**Dependence of the volume per atom of TiO2 (anatase) on the biaxial strain in the plane normal to [001] and choice of a working point**

The question here is which biaxial strain in the plane normal to [001] gives TiO2 (anatase) a volume per atom of 11.49 Å³, to within 0.02 Å³. Calculations with PBEsol, run in the unnamed plane-wave code, are used to answer it. Within this protocol, a run can be made at each of -4.24, -3.66, 0, +0.75 and +2.46 %, and at no setting outside this list.

At 0 %, the starting point, the calculation gives 11.32 Å³.
The value so far is too low. Since stretching a crystal usually gives it more volume, the next run moves to +0.75 %, which gives 11.36 Å³.
From the last two results a linear estimate of +3.19 % follows. The nearest available setting to this is +2.46 %, which gives 11.48 Å³.
The deviation from the target is now within the tolerance. The search therefore ends after three runs.